### A target mean nearest-neighbour distance among crystals that contain thallium

Our search covers 12 crystals that contain thallium. The target is a mean nearest-neighbour distance of 2.8044 Å with a tolerance of 0.0400 Å. Each step is one calculation with r2SCAN in GPAW 26.7.0.

The mean atomic mass of every candidate is known beforehand and is shown below.

| candidate | mean atomic mass (u) |
|---|---|
| TlSbO3 (R-3) | 74.83 |
| MnTlF3 (cubic perovskite) | 63.26 |
| GaTlSeS (R3m) | 96.28 |
| TlBiTe2 (R-3m) | 167.14 |
| TlAuPd2 (P4_2/mmc) | 153.55 |
| TlAgS2 (I-42d) | 94.09 |
| TlCu2Te2 (I4/mmm) | 117.33 |
| Tl3AsO3 (R3m) | 105.15 |
| GaTlSe2 (I4/mcm) | 108.01 |
| YTlS2 (P6_3/mmc) | 89.35 |
| TlSe (NiAs type) | 141.68 |
| TlCuS2 (P-4m2) | 83.01 |

In earlier results for crystals that contain thallium, crystals with a higher mean atomic mass mostly show a larger mean nearest-neighbour distance. The choice of candidate follows this trend.

The search opens with Tl3AsO3, whose mean nearest-neighbour distance turns out to be 2.1278 Å. We are below the target, so the next crystal should have a higher mean atomic mass. TlBiTe2 fits, with 167.14 u, and gives 3.2287 Å. The last two results define a straight line. It reaches the target at a mean atomic mass of roughly 143.25 u, so we take TlSe, with 141.68 u. The result is 3.0163 Å. Following the straight line through the last two results leads to a mean atomic mass near 116.28 u. The best match left is TlCu2Te2, at 117.33 u. Its value is 2.8093 Å. That is close enough to 2.8044 Å, and the search ends with this crystal.